## Biaxial strain in the (111) plane as a control on the mean nearest-neighbour distance of CuPd (CsCl type)

We search for the biaxial strain in the (111) plane that brings the mean nearest-neighbour distance of CuPd (CsCl type) to 2.553 Å within 0.002 Å, using r2SCAN in VASP. Runs are available at -1.5, -1, -0.5 and 0 % and at no other setting.

At 0 %, the first calculation yields 2.584 Å. It is known that stretching a crystal usually moves its atoms apart. As the present result is too high, the search continues with −0.5 % and finds 2.574 Å.

The last two runs define a straight line that hits the target at about −1.55 %. We calculate at the nearest available setting, −1.5 %, which gives 2.553 Å. The result lies within the tolerance, which ends the search after three runs.